Shear modulus across crystals of four elements: finding a suitable candidate

Target: a shear modulus of 101.55 GPa, within 7.00 GPa. Candidates: 14 crystals of four elements. Method: PET-OMat-S in UPET 0.3.1, one crystal per run.

Previous calculations provide the volume per atom for every candidate:

| candidate | structure | volume per atom (Å³) |
|---|---|---|
| GaB4PN4 | R3m | 8.126 |
| BaSrCd4Si4 | Cm | 23.981 |
| HfCo6SiGe5 | P6mm | 13.002 |
| NiPd3Si3Ge | Pm | 14.756 |
| Lu5Y2GaN8 | P4/mmm | 13.442 |
| Cs3La2LuS6 | C2/m | 31.406 |
| LiGd2ZnIn2 | P-6m2 | 23.924 |
| VSnBC | P3m1 | 13.217 |
| Ti6CoNi2W3 | Cmmm | 14.796 |
| YSc3In4N8 | P3m1 | 15.715 |
| V2InTlO6 | R3 | 25.406 |
| AlGa5Sb3As3 | R3 | 26.975 |
| Na4PdPtAs4 | C2/m | 22.953 |
| TaW2MoC4 | Amm2 | 10.752 |

For crystals of four elements, previous results indicate that the shear modulus mostly falls as the volume per atom rises: a larger volume per atom tends to mean a lower shear modulus. The choice of candidate follows this trend.

Run 1: TaW2MoC4, giving 225.49 GPa. Too high. We move to a crystal with a larger volume per atom, namely LiGd2ZnIn2 (23.924 Å³), which gives 26.34 GPa. Too low. We move to a crystal with a smaller volume per atom, namely YSc3In4N8 (15.715 Å³), which gives 42.15 GPa. The result falls short, so we pick VSnBC, with a smaller volume per atom of 13.217 Å³. Its result is 32.08 GPa. VSnBC did not follow the rule of thumb and moved the result away from the target. We continue, keeping in mind that volume per atom is not the whole story. To bring the value up toward the target, we try a smaller volume per atom. HfCo6SiGe5, at 13.002 Å³, gives 97.52 GPa. This is close enough to the target, and the search among the candidates ends here after five runs.